**Screening films with (100) faces for a specified ionisation energy**

Calculations with PBEsol in GPAW were used to find, among 11 films with (100) faces, one whose ionisation energy is 5.34 eV, within 0.05 eV. One candidate was calculated at a time. Listed below is the mean nearest-neighbour distance of each candidate, taken from earlier calculations.

| candidate | crystal structure | film | mean nearest-neighbour distance (Å) |
|---|---|---|---|
| Cd2TeSe(100) | P4/nmm | 8.3 Å | 2.62 |
| Cd3Te2Se(100) | Imm2 | 6.8 Å | 2.65 |
| Cd2PbS3(100) | Imm2 | 8.4 Å | 2.53 |
| Al5As3P2(100) | Imm2 | 7.9 Å | 2.37 |
| NaZnP(100) | P4/nmm | 12.0 Å | 2.58 |
| Nb2O5(100) | C2/m | 19.3 Å | 1.84 |
| AlInP2(100) | P-4m2 | 10.0 Å | 2.42 |
| BaTe3(100) | P-42_1m | 11.9 Å | 3.12 |
| LiCuS2(100) | Pnnm | 11.7 Å | 2.29 |
| LiAlBr4(100) | Cmmm | 8.4 Å | 2.42 |
| Cu2GeSe3(100) | Imm2 | 4.0 Å | 2.32 |

Among films with (100) faces, earlier results indicate that the ionisation energy is mostly lower where the mean nearest-neighbour distance is larger. This served as a guide in the search.

1. For LiCuS2(100), the first candidate, the ionisation energy came out as 5.86 eV.
2. To bring the result down, Cd2PbS3(100) was taken next, as its mean nearest-neighbour distance of 2.53 Å is larger. It gave 5.11 eV.
3. To bring the result up, AlInP2(100) was taken next, as its mean nearest-neighbour distance of 2.42 Å is smaller. It gave 5.34 eV.

This agrees with the target of 5.34 eV within the tolerance, and the search was concluded with this crystal. In total, three runs were made.